The question is at which thickness of a film with (110) faces the ionisation energy of GaSb (zinc blende) reaches 4.98 eV, within 0.02 eV. Calculations with LDA in Quantum ESPRESSO are used to answer it. Only the settings 4.3, 8.6, 12.8 and 17.1 Å were available for the calculations.

At 12.8 Å, the result was 4.65 eV. The value falls short of the target, and one run alone does not indicate the direction. A second run at 17.1 Å gave 4.64 eV.

The result moved away from the target, so the setting was changed in the opposite direction, to 8.6 Å. It gave 4.71 eV. Since the last step did not go far enough, 4.3 Å was tried next. The result was 4.99 eV. This result falls within the accepted tolerance around the target of 4.98 eV. No further setting was tested.